Locating the share of Te replaced by Se at which PtMo3Te8 (Pmm2) attains a target lattice parameter b

At what share of Te replaced by Se does PtMo3Te8 (Pmm2) attain a lattice parameter b of 13.3668 Å, to within 0.0500 Å? Calculations with rVV10 in the unnamed code are used to answer this. Within this study, a crystal can be evaluated at 0, 37.5, 50, 75 and 100 % only.

A first calculation is made at 50 % and returns 13.7633 Å. As the result exceeds the target and its dependence on the setting is not yet known, a second point is taken at 100 %, which gives 13.0588 Å. The last two results, joined by a straight line, point to about 78 %. Calculation at the nearest available setting, 75 %, returns 13.3713 Å. This value satisfies the tolerance, and the search therefore ends.